Pressure as a handle on the elastic constant C12 of TiRu (CsCl type)

The question is at which pressure the elastic constant C12 of TiRu (CsCl type) reaches 150 GPa, within 2 GPa. I answered it with PBEsol calculations in VASP. Keep in mind that runs are only possible at 0, 3, 6 and 9 GPa, so the answer has to be one of those settings.

First run: 0 GPa, giving 127 GPa. Since the first run used an extreme setting and its value was too low, the search can only move one way from there. The next run, with 6 GPa, gave 146 GPa.

Right direction, not enough distance. Going further to 9 GPa gives 156 GPa. So the search ends without a match. The results for 6 GPa and 9 GPa bracket 150 GPa, but both are outside the tolerance. The nearest is 6 GPa at 146 GPa, and a linear interpolation suggests the target would be reached at about 7.2 GPa.